# Finding a target mean nearest-neighbour distance among crystals that contain tin

Which of these 15 crystals that contain tin reaches a mean nearest-neighbour distance of 2.602 Å, to within 0.050 Å? Candidates were calculated one by one, PBE in VASP. Candidates with their known mean atomic mass:

<table>
<tr><th>candidate</th><th>structure</th><th>mean atomic mass (u)</th></tr>
<tr><td>Sn2SeS3</td><td>R-3m</td><td>68.76</td></tr>
<tr><td>W5Si9Sn</td><td>Fmm2</td><td>86.05</td></tr>
<tr><td>Ta6HgSn</td><td>Pm-3</td><td>175.62</td></tr>
<tr><td>Sn8Te3Se3S2</td><td>Pmm2</td><td>102.09</td></tr>
<tr><td>SrAl2SnO6</td><td>P-3m1</td><td>35.63</td></tr>
<tr><td>HfGe2SnO8</td><td>P-4m2</td><td>47.54</td></tr>
<tr><td>HfSnS4</td><td>P-4m2</td><td>70.91</td></tr>
<tr><td>HfSn3O8</td><td>Pmm2</td><td>55.22</td></tr>
<tr><td>Ge8Sn4Te8SeS3</td><td>P3m1</td><td>93.83</td></tr>
<tr><td>Mg14ZrSn</td><td>Amm2</td><td>34.39</td></tr>
<tr><td>CoAuPtSn</td><td>F-43m</td><td>142.42</td></tr>
<tr><td>Zr2HfSnO8</td><td>P-42m</td><td>50.64</td></tr>
<tr><td>Sn5Te4S</td><td>I4/mmm</td><td>113.60</td></tr>
<tr><td>In2Au3Sn2</td><td>C2/m</td><td>151.14</td></tr>
<tr><td>SiGe2Sn3O12</td><td>P2</td><td>40.08</td></tr>
</table>

Previous results for crystals that contain tin say that a higher mean atomic mass mostly means a larger mean nearest-neighbour distance, at least within this group. The search relies on that.

1. Starting with HfSn3O8, the mean nearest-neighbour distance comes out as 2.043 Å.
2. The result is too low. Sn5Te4S, whose mean atomic mass is 113.60 u and so higher, gives 3.066 Å.
3. Fitting a line through the last two results gives a mean atomic mass of roughly 87.12 u. Of the remaining crystals, W5Si9Sn comes closest with 86.05 u, and gives 2.607 Å.

That is close enough to 2.602 Å to be within the tolerance, so this crystal is the one sought.